Of 9 crystals of space group Pm, which reaches a density of states near the Fermi level of 0.34 states/eV per atom (tolerance 0.02 states/eV per atom)? Each candidate is calculated in turn with revPBE in SIESTA. Geometries come from an earlier relaxation with PBEsol.

Each candidate's mean atomic mass is already available:

| candidate | mean atomic mass (u) |
|---|---|
| Ag3Au3Sn2 | 144.0 |
| Co3Ni3Pt2 | 92.9 |
| V3Mn3Si2 | 46.7 |
| Ni2Pt2Si3Ge | 83.1 |
| VNi2Pd3SiGe2 | 73.4 |
| Ni3IrSi3Ge | 65.6 |
| NiPt3Si4 | 94.5 |
| Cu3Ag3Sn2 | 94.0 |
| Ag3Pd3Sn2 | 110.0 |

Earlier results for crystals of space group Pm show that a higher mean atomic mass mostly goes with a lower density of states near the Fermi level. This guides the choice of the next candidate. First candidate: Co3Ni3Pt2, with a density of states near the Fermi level of 1.11 states/eV per atom. Since the value is above the target, Ag3Au3Sn2 follows, with its higher mean atomic mass of 144.0 u. It gives 0.26 states/eV per atom. A lower mean atomic mass should raise the result. Candidate Ag3Pd3Sn2 (110.0 u) gives 0.34 states/eV per atom. That matches the target within tolerance. The search ends with this crystal.